This section asks which biaxial strain in the (0001) plane gives Hf3Si3N8 (R3) a density of 7.34 g/cm³, within 0.02 g/cm³, and answers it with PET-OMAD-S calculations in UPET. Calculations can be done at 0, +1.5, +3 and +4.5 % and at no other setting.

The search begins at +3 %, with a result of 7.20 g/cm³. It is known that stretching a crystal usually lowers its density. With the current value too low, the search continues at 0 %, which yields 7.51 g/cm³. By a linear estimate from the last two runs, the target lies at about +1.6 %. The next run is at +1.5 %, the nearest available setting, and gives 7.35 g/cm³. This agrees with 7.34 g/cm³ to within the tolerance, and the search is complete.

Every run described above is included in the table below, which keeps the order in which the runs were made.

| strain (%) | density (g/cm³) |
|---|---|
| 3 | 7.20 |
| 0 | 7.51 |
| 1.5 | 7.35 |